For Ni2PdPt (C2/m), the question is which strain along [100] under uniaxial stress gives a uniaxial stress of -1.88 GPa within 0.40 GPa. Each run is an EAM calculation in LAMMPS. Calculations are available only at -2, -1, +1 and +2 %.

The first run, at +2 %, gives 3.89 GPa. The current result is too high, and more stretching needs more tensile stress. The search therefore moves to -1 %. This gives -2.06 GPa.

This satisfies the tolerance. No more settings are tried. Interpolation between the runs puts the exact value of -1.88 GPa at about -0.91 %.